Using PBE+D3(BJ) in GPAW, we searched for the thickness of a film with (110) faces at which the minimum direct gap of SiS2 (I-42d) came to 2.489 eV, within 0.005 eV. For the geometry, structures that had previously been relaxed with PBE were used. Calculations could be done only for the settings 6, 8, 10 and 12 Å, and no values between or beyond these were available.

The search began at 12 Å, with a result of 2.499 eV.

Since the first run had been at the end of the available settings and its value was too high, the remaining candidates all lay on one side. Running 10 Å next gave 2.486 eV.

Since this lay within the tolerance, no further runs were needed, and two runs had been made in total.